The question here is simple: which biaxial strain in the (001) plane gives W3MoO12 (P4) a strain normal to the plane of 0.3 %, to within 0.1 %? We answer it step by step with MACE-MPA-0 calculations in MACE. We are limited to a fixed set of settings here, namely -1.5, -0.75, +0.75 and +1.5 %, so no other values can be chosen.

The first run, at +1.5 %, gives −0.9 %.
With the value currently too low, we can use the fact that a crystal that is stretched in a plane usually gets thinner across it. This points us to −0.75 %, which gives 0.4 %.
This lies within the tolerance, so the search is finished after two runs.
For the record, interpolation between the runs puts exactly 0.3 % at about −0.577 %.